Our search covers 10 films with (10-10) faces. The target is a surface energy of 2.139 J/m² with a tolerance of 0.070 J/m². Each step is one calculation with SevenNet-0 in SevenNet. Earlier calculations give the mean nearest-neighbour distance of each candidate. The table below lists these values.

```
candidate       crystal structure    film  mean nearest-neighbour distance (Å)
PdTe2(10-10)            CdI2 type   7.1 Å                               2.6714
Sc2GaN3(10-10)              P-3m1  10.8 Å                               2.0816
FeNi(10-10)                  R-3m   3.6 Å                               2.4160
CoCu(10-10)             NiAs type   6.4 Å                               2.4329
AlInO3(10-10)            P6_3/mmc   8.5 Å                               1.9226
AlN(10-10)               wurtzite  10.8 Å                               1.8457
TiCoGe(10-10)               P-62m  15.8 Å                               2.4517
TaN(10-10)              NiAs type   5.0 Å                               2.1252
PtPb(10-10)             NiAs type   7.5 Å                               2.8204
ZrTaC2(10-10)                R-3m   4.6 Å                               2.1221
```

In earlier results for films with (10-10) faces, crystals with a larger mean nearest-neighbour distance mostly show a lower surface energy. The choice of candidate follows this trend. We begin with TaN(10-10). Its surface energy comes out as 1.359 J/m². The value is below the target. We therefore choose AlN(10-10), which has a smaller mean nearest-neighbour distance of 1.8457 Å, and obtain 2.077 J/m². That value is near enough to the target, and we stop here with this crystal.